**The pressure at which AlGaIn2O6 (R3) attains a specified minimum direct gap**

At which pressure does the minimum direct gap of AlGaIn2O6 (R3) reach 2.28 eV, within 0.02 eV? This is determined here through PBE calculations in VASP. Results can be obtained at 0, 2.5, 5, 7.5 and 10 GPa. Intermediate or additional settings are not available.

The first run, at 7.5 GPa, gives 2.22 eV. The value falls short of the target, and one run alone does not indicate the direction of change. A second run at 2.5 GPa yields 2.06 eV. The straight line through the previous two results meets the target at about 9.4 GPa. Taking the nearest available setting, 10 GPa, the value obtained is 2.29 eV. The target is thereby reached within the tolerance, which ends the search after a total of three runs.

The complete record of runs, in the order in which they were made, is as follows.

| pressure (GPa) | minimum direct gap (eV) |
|---|---|
| 7.5 | 2.22 |
| 2.5 | 2.06 |
| 10 | 2.29 |